The aim is to find which of 9 crystals of space group P-4m2 has a formation energy of -2.70 eV/atom within 0.10 eV/atom. Calculations with revPBE in SIESTA treat the candidates one after the other.

We list the volume per atom of all candidates, taken from earlier calculations, in the table below.

```
candidate,volume per atom (Å³)
InBN2,10.423
HfTiO4,11.003
HfMoN2F2,11.389
Al2Ni2CuIr,15.639
HfTaO4,11.239
Ge3C,18.313
Al2PN,15.341
HfSnO4,12.038
Al2CuPt2Ir,17.484
```

Among crystals of space group P-4m2, earlier results indicate that the volume per atom and the formation energy mostly rise together, with a larger volume per atom pointing to a higher formation energy. This guides the search.

The search begins with Al2PN, which yields -0.74 eV/atom. This is too high, so we turn to a crystal with a smaller volume per atom: HfTaO4, with a volume per atom of 11.239 Å³, gives -2.75 eV/atom. With this result inside the tolerance, the search identifies this crystal and concludes after two runs.